Finding the biaxial strain in the (0001) plane that gives ZrTe2 (CdI2 type) a set mean nearest-neighbour distance

Target: a mean nearest-neighbour distance of 2.8932 Å for ZrTe2 (CdI2 type), within 0.0009 Å. Calculations with PBE+D3(BJ) in VASP search over biaxial strain in the (0001) plane. Runs can be made at 0, +1, +2 and +3 % and at no other settings.

Run one: +2 %, with 2.9000 Å. The value so far is too high. Since stretching a crystal usually moves its atoms apart, the next run uses +1 %, which gives 2.8937 Å. This is within tolerance of the target, 2.8932 Å, and the search ends after two runs.